For Nb3Pt (Pm-3n), the biaxial strain in the (111) plane is varied until the strain normal to the plane reaches 3.48 % within 0.30 %. Each run is a PBEsol calculation in GPAW. At present, the runs are limited to -3, -1.5, +1.5 and +3 %.

Starting at +3 % gives a value of −3.17 %. So far the result is too low, and a crystal that is stretched in a plane usually gets thinner across it. This points to +1.5 % as the next setting. It gives −1.63 %. A straight line through the last two runs reaches the target at about −3.5 %. The nearest available setting is −3 %, which gives 3.67 %. That result is close enough to 3.48 %, and the search stops after three runs.

For reference, the runs described above appear in the following table in the sequence in which they were performed.

| strain (%) | normal strain (%) |
|---|---|
| 3 | −3.17 |
| 1.5 | −1.63 |
| −3 | 3.67 |